We have been working through 10 crystals of space group P3m1 to find one with an effective hole mass of 0.311 mₑ, within 0.020 mₑ, by calculating the effective hole mass of each candidate in turn with PBE in GPAW.

For each of the candidates, the band gap is available from previous calculations, as shown below.

| candidate | band gap (eV) |
|---|---|
| LuScO3 | 3.6 |
| Y3Sc2InN6 | 0.5 |
| Be2CdHgSe4 | 0.7 |
| ScGaInN3 | 1.5 |
| BeCd2Te2Se | 0.6 |
| B2PN | 0.4 |
| MgZn2CdSe4 | 0.9 |
| Zn2Cd3HgS6 | 0.8 |
| Mg2ZnCdS4 | 1.9 |
| ZnCdHgS3 | 0.5 |

The selection was guided by the trend seen earlier for crystals of space group P3m1, in which a larger band gap mostly comes with a larger effective hole mass.

The first candidate was LuScO3, whose effective hole mass came out as 0.860 mₑ.

The result was too high. We therefore chose a candidate with a smaller band gap, MgZn2CdSe4 with 0.9 eV, and obtained 0.324 mₑ.

That matches the target of 0.311 mₑ, and the search was complete.